Which of 9 crystals that contain cadmium comes to a band gap of 0.47 eV, within 0.04 eV, is found by calculating the candidates one after another with mBJ in VASP. Before these calculations, each structure was relaxed with another method, r2SCAN.

To guide the choice, the table below gives the mean atomic mass of each candidate, which is known in advance.

```
candidate    structure  mean atomic mass (u)
Mg2ZnCd2Te5        R3m                    98
MgZn3Cd2O6          Cm                    45
MgZn3Cd2O6          P1                    45
CdHg3Se4         P-43m                   129
MgCdB4H16         Cmm2                     9
Cd4TeSeS2           Pm                    90
Cd2HgSeS2         Imm2                    95
In2Cd3SnO8          Cm                    58
Mg2Zn5CdO8          Pm                    38
```

Previous results for crystals that contain cadmium point to a pattern. Those with a higher mean atomic mass tend to have a smaller band gap, and this pattern steers the search.

First in line is Mg2Zn5CdO8, with a result of 2.54 eV. The last result lies above the target, which calls for a higher mean atomic mass. The candidate Cd4TeSeS2, at 90 u, yields 1.54 eV. This is too high, so the next candidate should have a higher mean atomic mass: Mg2ZnCd2Te5, with 98 u. It gives 2.09 eV. Against expectation, the result for Mg2ZnCd2Te5 is further from the target than before. The mean atomic mass is only part of the story, and the search proceeds. To bring the value down toward the target, we take CdHg3Se4, with a higher mean atomic mass of 129 u. Its result is 0.47 eV. This is close enough to the target of 0.47 eV, so this crystal is the one the search was looking for, found after four runs.